# Which of the crystals that contain platinum has the desired density?

Among 9 crystals that contain platinum, I looked for one with a density of 17.184 g/cm³ (within 0.200 g/cm³), calculating candidates one by one with PBEsol in GPAW. The mean atomic mass is already known for all candidates:

```
candidate        mean atomic mass (u)
Al2NiPt (P2_1)                     77
Li2GaPt (F-43m)                    70
Li2CdPt (F-43m)                    80
Cu2PtWO6 (R-3)                     60
PtW2 (fluorite)                   188
PdPt3SiGe3 (Pm)                   117
KPt2S3 (R-3m)                      88
Pt4SiGe3 (Pm)                     128
NiPtAs (P4/nmm)                   110
```

As a guide, earlier results for crystals that contain platinum suggest that a higher mean atomic mass usually goes with a higher density, and candidates are chosen on that basis.

The first candidate is KPt2S3, with a calculated density of 6.389 g/cm³.

Too low, so PtW2 was next, as its mean atomic mass of 188 u is higher. The result was 17.176 g/cm³.

The result agrees with 17.184 g/cm³, which identifies this crystal as the one sought.